For Mg2Zn3O5 (Imm2), we vary the strain along [100] under uniaxial stress until the effective hole mass matches 1.16 mₑ within 0.01 mₑ. All runs use PBEsol in VASP 6.6.1. The available settings are limited to -2, -1, 0, +1 and +2 %.

The search begins at 0 %, which gives 1.20 mₑ. This is too high, and a single run does not show which way to go, so we add a run at +2 %. It gives 1.38 mₑ.

We switch to the opposite side with a run at -1 %, because the last step moves away from the target. The result is 1.16 mₑ. This satisfies the tolerance, and the search concludes.